Among 14 crystals of three elements, we seek one whose heat capacity at 300 K equals 21.52 J/(K·mol of atoms) within 0.20 J/(K·mol of atoms). The heat capacity at 300 K is computed with PBEsol in Quantum ESPRESSO 7.5, for a single candidate per run.

The following table gives the known mean atomic mass of the candidates.

```
candidate	structure	mean atomic mass (u)
NaInO2	R-3m	42
AlAgTe2	I-42d	98
Zn3CdS4	P-43m	55
ZnGeN2	R3m	42
GaAlSb2	P-4m2	85
Mg2TeSe	Cm	64
ScAgO2	P6_3/mmc	46
ZnAl2Se4	I-4	62
In2SbAs	P-4m2	107
SrMoO4	I4_1/a	41
AlGaRu2	Heusler	75
Zr2VB6	R-3m	33
SrCd3O4	Pm-3m	61
YRu2Si2	I4/mmm	69
```

Previous results for crystals of three elements suggest a rule we can use here: a higher mean atomic mass mostly comes with a higher heat capacity at 300 K. We pick candidates accordingly.

We begin with AlAgTe2. Result: 23.65 J/(K·mol of atoms). Too high. The next candidate should have a lower mean atomic mass, so we take AlGaRu2, whose mean atomic mass is 75 u. Result: 23.73 J/(K·mol of atoms). The result for AlGaRu2 moved away from the target, against the rule of thumb. So the mean atomic mass is not all that counts. We continue the search. Since we are above the target, we move to a lower mean atomic mass. Zn3CdS4, at 55 u, gives 22.75 J/(K·mol of atoms). That is too high, so a crystal with a lower mean atomic mass is next: NaInO2, with a mean atomic mass of 42 u. It gives 21.40 J/(K·mol of atoms). This is within tolerance: NaInO2, with 21.40 J/(K·mol of atoms) (target 21.52 J/(K·mol of atoms), four runs in total).